This entry searches for the biaxial strain in the (0001) plane at which the volume per atom of K2BaMgP2O8 (P-3m1) is 13.21 Å³, allowing 0.02 Å³. PET-OMat-S+D3(BJ) calculations in UPET supply the values. The calculations can be set up at -1.5, -1, -0.5 and 0 %, and at no other settings.

The run at 0 % comes out at 13.33 Å³.

So far the result is too high. It is known that stretching a crystal usually gives it more volume. That points to -0.5 % as the next setting, and it gives 13.22 Å³.

The result is within the tolerance, so no further runs are needed. The search took two runs in total.